Which of 14 crystals of space group R-3 has a minimum direct gap of 2.5 eV, within 0.2 eV? The minimum direct gap is calculated for one candidate at a time, with PBEsol in FLEUR. The structures come from an earlier relaxation with PBE. The mean atomic mass of each candidate is already known:

```
candidate	mean atomic mass (u)
Ga2S3	47.1
LiTaO3	47.2
LiPF6	19.0
Na2TaNbO6	41.6
La3LuO6	68.8
C	12.0
ZnSiO3	28.3
Cr2S3	40.0
MgTiO3	24.0
CaTiO3	27.2
In2S3	65.2
MgGeO3	29.0
Ba2TaBiO6	76.1
Al2S3	30.0
```

The rule for crystals of space group R-3 is simple. A higher mean atomic mass mostly comes with a smaller minimum direct gap. So mean atomic mass guides the search.

We begin with Cr2S3 and get 0.5 eV. Too low. Next is MgTiO3, whose mean atomic mass is lower (24.0 u). The result is 3.5 eV. From the last two results, a straight line points to a mean atomic mass near 29.3 u. MgGeO3 is nearest among the rest, at 29.0 u. It gives 3.7 eV. MgGeO3 went the wrong way, against the rule of thumb. The mean atomic mass alone does not decide the result. We continue. Since the value is above the target, Al2S3 is chosen for its higher mean atomic mass (30.0 u). Result: 2.3 eV. The result meets 2.5 eV. This is the crystal we sought, found after four runs.